Screening crystals of space group Pa-3 for maximum zone-centre phonon frequency without LO shift

The search looks among 11 crystals of space group Pa-3 for one with a maximum zone-centre phonon frequency without LO shift of 242 cm⁻¹, within 20 cm⁻¹. Candidates are calculated one by one with PET-OMat-S in UPET. Earlier calculations provide the mean nearest-neighbour distance of all candidates. They are listed here.

```
candidate  mean nearest-neighbour distance (Å)
OsS2                                     2.305
IrO2                                     2.017
TiO2                                     2.001
CoSb2                                    2.570
GaAs                                     2.454
GeO2                                     1.948
PdAs2                                    2.483
RuS2                                     2.259
CoP2                                     2.225
PtAs2                                    2.476
SnO2                                     2.113
```

The choice among crystals of space group Pa-3 is guided by earlier results. Within crystals of space group Pa-3, a larger mean nearest-neighbour distance mostly comes with a lower maximum zone-centre phonon frequency without LO shift.

The first candidate is CoP2, with a maximum zone-centre phonon frequency without LO shift of 414 cm⁻¹. With the value too high, the next candidate is GaAs, with a larger mean nearest-neighbour distance (2.454 Å). It yields 235 cm⁻¹. This is the crystal that was looked for, and the search ends.